Target transverse strain of ZnTe (zinc blende) and the corresponding strain along [110] under uniaxial stress

The question is at which strain along [110] under uniaxial stress the transverse strain of ZnTe (zinc blende) comes to 0.38 %, within 0.08 %. It was answered by calculations with Stillinger-Weber using LAMMPS. The settings available for the runs are limited to -2.4, -1.2, +1.2 and +2.4 %.

Initially, a value of 0.80 % was obtained at -2.4 %.

Because a crystal that is stretched in one direction usually shrinks across it, a value that is too high indicates on which side the next setting should lie. Accordingly, -1.2 % was tried, with a result of 0.40 %.

The target is thus reached at -1.2 %, with 0.40 %.